## Screening crystals that contain palladium for a target Fermi velocity

Among 8 crystals that contain palladium, a crystal with a Fermi velocity of 7.19 ×10⁵ m/s, within 0.10 ×10⁵ m/s, is sought. The candidates are calculated individually with r2SCAN in VASP. All calculations start from geometries previously relaxed with LDA. Known values of mean atomic mass for the candidates are listed in the following table.

| candidate | mean atomic mass (u) |
|---|---|
| AgAuPd2 (Cmmm) | 129.4 |
| Pd3Te (Fm-3m) | 111.7 |
| HgPd (P4/mmm) | 153.5 |
| NiPd (R-3m) | 82.6 |
| Pd3Sn (P-6m2) | 109.5 |
| InCoCuPd (F-43m) | 85.9 |
| CoPd (P-3m1) | 82.7 |
| InPd3 (Cu3Au type) | 108.5 |

In earlier results for crystals that contain palladium, the mean atomic mass and the Fermi velocity mostly rise together, so that a higher mean atomic mass tends to accompany a higher Fermi velocity. This informs the choice of candidate. CoPd is calculated first. Its Fermi velocity is 4.26 ×10⁵ m/s. The value lies below the target. Moving to a higher mean atomic mass, the next choice is Pd3Te (mean atomic mass: 111.7 u), with the result 7.14 ×10⁵ m/s. With this result inside the tolerance, the crystal is identified and the search stops.